Matching of a target defect formation energy within a set of point defects in crystals that contain tellurium

The task is to identify which of 10 point defects in crystals that contain tellurium has a defect formation energy of 1.266 eV within 0.090 eV. Candidates are calculated one after another with SevenNet-0+D3(BJ), using SevenNet 0.13.0.

For each candidate, the maximum shift of a host atom has been obtained in earlier calculations. These values are collected in the table below.

```
candidate     crystal structure                                                       defect  max. shift of a host atom (Å)
Bi3SbTe4Se2                   –  Te vacancy (next to 1 Bi and 2 Sb), sheet, cell of 19 atoms                            0.2
Bi2Sb2Te3Se3                 Pm  Te-on-Se antisite (next to 1 Bi and 2 Sb), cell of 30 atoms                            0.1
Bi3Te2S                   P-3m1             S-on-Bi antisite (next to 3 S), cell of 36 atoms                            0.4
AlGa2Te3                   C2/m                             O interstitial, cell of 37 atoms                            0.3
Hf2TeSe3                 P2_1/m                  Hf vacancy (next to 6 Se), cell of 23 atoms                            1.5
Bi2SbTe3                   P3m1                   Sb vacancy (6-fold site), cell of 35 atoms                            0.1
MgCd4Te2Se3                  Cm                  Se vacancy (next to 4 Cd), cell of 29 atoms                            1.2
Sb2Te3                     R-3m                                 Sb vacancy, cell of 34 atoms                            0.2
Al2Te3                       R3                   Te vacancy (site 3 of 4), cell of 29 atoms                            0.6
BiSbTe2Se                   R3m            Sb-on-Se antisite (6-fold site), cell of 30 atoms                            0.1
```

Among point defects in crystals that contain tellurium, earlier results indicate that the defect formation energy is mostly higher where the maximum shift of a host atom is larger. This trend was used in selecting candidates.

The first candidate is the Te vacancy in Al2Te3, for which a defect formation energy of 1.731 eV is obtained. This result is too high, so a crystal with a smaller maximum shift of a host atom is taken next: the S-on-Bi antisite in Bi3Te2S, with a maximum shift of a host atom of 0.4 Å. It gives 1.243 eV. This crystal is thus the one sought, and no further candidates were calculated. In total, two runs were made.